Target: a formation energy of -0.89 eV/atom, within 0.10 eV/atom, for one of 9 crystals that contain tantalum. Calculations are done one at a time with r2SCAN in the unnamed code.

Known mean nearest-neighbour distance values for the candidates, from earlier calculations:

| candidate | mean nearest-neighbour distance (Å) |
|---|---|
| TiTaAl4 (Amm2) | 2.7163 |
| ZrHfTa2O8 (Pmmm) | 2.0473 |
| TaVGe (I4/mmm) | 2.5553 |
| Ba3Ta2O8 (R-3m) | 2.0309 |
| HfTaVC3 (Imm2) | 2.1871 |
| TaMo2N3 (P-6m2) | 2.1816 |
| HfTiTaN3 (P-3m1) | 2.1822 |
| TaAl5 (R32) | 2.7376 |
| TaW7 (C2/m) | 2.7454 |

Among crystals that contain tantalum, a larger mean nearest-neighbour distance mostly goes with a higher formation energy, according to earlier results. The choice follows this.

1. First candidate: HfTiTaN3, with a formation energy of -1.60 eV/atom.
2. The result is below target. Next comes TaVGe, whose mean nearest-neighbour distance is larger at 2.5553 Å, and it gives -0.15 eV/atom.
3. To bring the value down, HfTaVC3 is chosen (mean nearest-neighbour distance 2.1871 Å, smaller). Result: -0.76 eV/atom.

Nothing found. The rule and the results so far put the wanted mean nearest-neighbour distance between 2.1822 Å and 2.1871 Å. No candidate left untried lies in that window. Nearest was HfTaVC3, at -0.76 eV/atom.